On the thickness of a film with (100) faces required for a given surface energy of Al2B3As5 (C2)

The aim is to find the thickness of a film with (100) faces at which the surface energy of Al2B3As5 (C2) equals 1.526 J/m², within a tolerance of 0.010 J/m². The calculations use r2SCAN in VASP. The set of settings at which calculations were possible is limited to 4.1, 8.2, 12.4 and 16.5 Å.

The search begins at 16.5 Å, where the value obtained is 1.564 J/m². A value that is too high at an extreme setting leaves only one direction open. Accordingly, 8.2 Å was examined next, and it gave 1.528 J/m². The result is therefore within the tolerance, and the search concludes.